This study addressed the thickness of a film with (11-20) faces required for a surface energy of 3.76 J/m² in HfB2 (P6/mmm), within 0.01 J/m². The surface energy was calculated with r2SCAN using VASP. Only the settings 4.7, 6.3, 7.8 and 9.4 Å were available for the calculations.

The search began at 6.3 Å, which gave 3.72 J/m².

As the value lay below the target and its dependence on the setting was not yet known, a second point at 9.4 Å was calculated. It gave 3.80 J/m².

The target lay between the results at 6.3 Å and 9.4 Å, so the next run was made at 7.8 Å, between them. It gave 3.76 J/m².

The target of 3.76 J/m² was thus met within the tolerance, and no further runs were made.

The runs were performed in the sequence given in the following table.

| thickness (Å) | surface energy (J/m²) |
|---|---|
| 6.3 | 3.72 |
| 9.4 | 3.80 |
| 7.8 | 3.76 |